# A crystal with the wanted width of the top valence band among crystals with the zinc-blende structure

Which of the 9 crystals with the zinc-blende structure has a width of the top valence band of 3.35 eV, give or take 0.06 eV? I checked one candidate at a time with PBEsol calculations in the unnamed code. The table below collects the shortest interatomic distance of the candidates from earlier calculations.

\begin{tabular}{lr}
\hline
candidate & shortest distance (Å) \\
\hline
ZnS & 2.319 \\
AlP & 2.369 \\
LaN & 2.402 \\
BP & 1.957 \\
BiB & 2.363 \\
GaN & 1.948 \\
BeS & 2.095 \\
GaP & 2.355 \\
InP & 2.545 \\
\hline
\end{tabular}

The guide here was a trend from earlier results for crystals with the zinc-blende structure, in which a larger shortest interatomic distance mostly comes with a smaller width of the top valence band.

1. The first candidate was BP, and its width of the top valence band came out as 5.60 eV.
2. With the result too high, AlP came next because of its larger shortest interatomic distance (2.369 Å). It gave 2.84 eV.
3. The last two results, joined by a straight line, point to a shortest interatomic distance of about 2.293 Å. Among those left, ZnS is closest with 2.319 Å. Its result was 2.86 eV.
4. Too low, so I picked BeS, whose shortest interatomic distance of 2.095 Å is smaller. Its result was 3.44 eV.

Unfortunately, the search ended without finding it. What the results and the search rule point to is a shortest interatomic distance between 2.095 Å and 2.319 Å, and there is no untested candidate left in that range. The closest value was that of BeS, at 3.44 eV.